# Screening of films that contain zinc for a target ionisation energy

Calculations with PBEsol in CP2K 2026.2 are used to find, among 13 films that contain zinc, a crystal whose ionisation energy equals 5.803 eV to within 0.040 eV. Only one candidate is calculated at a time. Structural relaxation was carried out with r2SCAN before the calculations reported here. The band gap of each candidate, known from earlier calculations, is listed in the following table.

```
candidate           crystal structure    film  band gap (eV)
CaZn2P2(11-20)                  P-3m1   6.0 Å            0.8
MgZn4S5(11-20)                    R3m   5.8 Å            2.6
ZnCd2Hg3Te3S3(010)                 Cm  19.5 Å            0.1
Zn4SeS3(11-20)                   P3m1   5.7 Å            2.6
Zn3SeS2(11-20)                   P3m1   7.7 Å            2.2
MgZnTe2(11-20)                   P3m1   6.6 Å            2.3
Zn3TeSeS(100)                    Imm2   8.1 Å            1.4
ZnSe(10-10)                    P6_3mc   6.9 Å            1.6
Zn2CdO3(110)                   I4/mmm   4.5 Å            0.3
MgZn2O3(010)                     Imm2   9.7 Å            1.7
ZnSi2SnO6(001)                   C2/c  10.2 Å            2.8
MgZnO2(11-20)                    P3m1   8.2 Å            2.0
InGaZnO4(11-20)                   R3m   8.3 Å            1.3
```

For films that contain zinc, a larger band gap has been found in earlier results to go mostly with a higher ionisation energy, and the selection was guided accordingly. Starting with MgZn4S5(11-20), a value of 6.157 eV is obtained. Since the value is too high, the search moves to a smaller band gap. For MgZnO2(11-20), with 2.0 eV, 5.793 eV is obtained. As this value lies within the tolerance of the target, the search among the crystals was concluded with this candidate.